We want the biaxial strain in the (0001) plane at which the in-plane stress of GaS (P6_3/mmc) reaches 1.1 GPa, within 0.2 GPa. PET-OMat-S+D3(BJ) calculations in UPET 0.3.1 answer this. We restrict the search to the settings we can compute, which are -1.6, -0.8, +0.8 and +1.6 %.

We start at -0.8 %. The result is -1.1 GPa.

Here more stretching needs more tensile stress. Our result is too low, so +0.8 % is the sensible next step. It yields 1.1 GPa. This meets the target of 1.1 GPa. The search ends.